The share of Nb replaced by Ta that brings the mean nearest-neighbour distance of Nb2N (P-31m) to 2.1537 Å ± 0.0004 Å is sought, using PET-MAD-S 1.6 in UPET 0.3.1. Permitted settings for the runs are 0, 33.3, 50, 83.3 and 100 %. Intermediate values are not available.

Run 1 is at 50 %: 2.1529 Å. This is too low, and one run does not show which direction raises it. A second run at 0 % gives 2.1630 Å. The target lies between the results at 0 % and 50 %. The next run, at 33.3 %, gives 2.1539 Å. This meets the target: 33.3 % gives 2.1539 Å, after three runs.